### Matching a wanted density within a set of crystals that contain nickel

Here we have 14 crystals that contain nickel. We want one whose density is 5.697 g/cm³, give or take 0.200 g/cm³. The runs use r2SCAN in VASP 6.6.1, one candidate at a time.

The mean atomic mass is already known for every candidate. The table lists it.

```
candidate       structure  mean atomic mass (u)
Al2Ni                C2/m                 37.55
GaNiIrBi           Pmn2_1                132.40
Co4Ni5Mo3          P4/mmm                 68.09
Al6Ni2CuPt3          Cmmm                 77.34
Co4Ni5Cu3            Pmm2                 59.99
Ni3Te4               C2/m                 98.07
HfAlNi              P-62m                 88.06
NiCuSb2             P-3m1                 91.44
CoNi              WC type                 58.81
LuNiSb       half-Heusler                118.47
NiPdO2               R-3m                 49.28
BaNi2As2           I4/mmm                 80.91
MgCd2NiO4            P3m1                 46.48
MgNi2Sb           Heusler                 65.86
```

Earlier results hold a useful hint for crystals that contain nickel. Those with a higher mean atomic mass tend to have a higher density. So the mean atomic mass guides the search.

We begin with GaNiIrBi and obtain 12.281 g/cm³.

The value is above the target. Next comes Al2Ni, whose mean atomic mass is lower at 37.55 u. The result is 4.707 g/cm³.

A linear estimate through the two most recent results gives a mean atomic mass of about 49.95 u. Of the candidates still available, NiPdO2 lies nearest at 49.28 u, and its result is 7.731 g/cm³.

The straight line through the last two results reaches the target at a mean atomic mass of about 41.39 u, and MgCd2NiO4 (46.48 u) is closest among those left. It gives 5.565 g/cm³.

This crystal meets the target of 5.697 g/cm³. The search ends after four runs.